Runs at different values of the share of Ta replaced by Nb were performed with PBE in SIESTA in order to bring the density of states near the Fermi level of Ta6Fe7 (R-3m) to 1.057 states/eV per atom, within 0.007 states/eV per atom. The structures used here were obtained from a previous relaxation with PBEsol. The settings accessible to the calculations are restricted to 0, 16.7, 50, 83.3 and 100 %.

At 100 %, a value of 1.121 states/eV per atom is obtained. With the first run placed at the extreme setting and its value too high, all remaining candidates lay on one side. Of these, 83.3 % was calculated next and yielded 1.102 states/eV per atom. A straight line through the last two results reaches the target at about 44 %. The nearest available setting, 50 %, gives 1.057 states/eV per atom. The result therefore agrees with the target of 1.057 states/eV per atom within the tolerance, so no further runs were made. In total, three runs were required.